## Which of the crystals that contain calcium meets a target volume per atom

Among 11 crystals that contain calcium, one with a volume per atom of 41.440 Å³, within 0.700 Å³, is sought. Each candidate gets a separate PBEsol+D3(BJ) calculation in GPAW. Known mean atomic masses of the candidates:

| candidate | structure | mean atomic mass (u) |
|---|---|---|
| CaZn5 | P6/mmm | 61.2 |
| CaZn2SeS2 | P3m1 | 52.3 |
| SrCaAsCl | Pmmm | 59.5 |
| CaTe | rock salt | 83.8 |
| Ca3AuN | Pm-3m | 66.2 |
| CaSi2 | I4_1/amd | 32.1 |
| Ca2SbI | P3m1 | 82.2 |
| BaCaIN | Pmm2 | 79.6 |
| CaCl2 | Pnnm | 37.0 |
| SrCaAsI | Pmm2 | 82.4 |
| RbCaInP2 | P-4m2 | 60.5 |

In earlier results for crystals that contain calcium, those with a higher mean atomic mass mostly have a larger volume per atom. The choice of candidate follows this trend.

The search starts with CaZn5, which gives 15.965 Å³. Too low, so the search moves to a higher mean atomic mass and takes SrCaAsI (82.4 u), which yields 41.476 Å³. The search ends here. This crystal meets the target of 41.440 Å³.